# Identifying a crystal with a specified shear modulus among crystals that contain tin

A search was undertaken among 12 crystals that contain tin for a shear modulus of 17.69 GPa, within 2.00 GPa. Candidates are treated individually, with MACE-MPA-0 in MACE 0.3.16.

The candidates and their mean nearest-neighbour distances, as known from earlier calculations, are summarised below.

```
candidate     structure  mean nearest-neighbour distance (Å)
Sn4Pb2Se5S           Cm                                 3.00
Ba3SnO            Pm-3m                                 2.97
Ba3Sn2O7         I4/mmm                                 2.27
Ti4Pt4SnPb3       P-43m                                 2.72
NiAuSnSb           P3m1                                 2.67
Ni6Sn2BiSb         Pmm2                                 2.52
GeSnS2O2           Cmmm                                 2.18
CaMg5GeSnO2        Amm2                                 2.35
AuPdSn4Bi4           C2                                 2.89
Ba4TiSn3O12       Im-3m                                 2.23
Mn2Cu4PtSnS8       Amm2                                 2.31
SiSn3             P-4m2                                 2.68
```

Within crystals that contain tin, earlier results suggest that the shear modulus is mostly lower where the mean nearest-neighbour distance is larger. The candidates are chosen with this in mind. The first candidate is Ba4TiSn3O12, whose shear modulus comes out as 86.70 GPa. The last result is too high, so a crystal with a larger mean nearest-neighbour distance was taken next: Sn4Pb2Se5S, with a mean nearest-neighbour distance of 3.00 Å. It gave 19.46 GPa. This crystal meets the requirement, and the search is accordingly closed.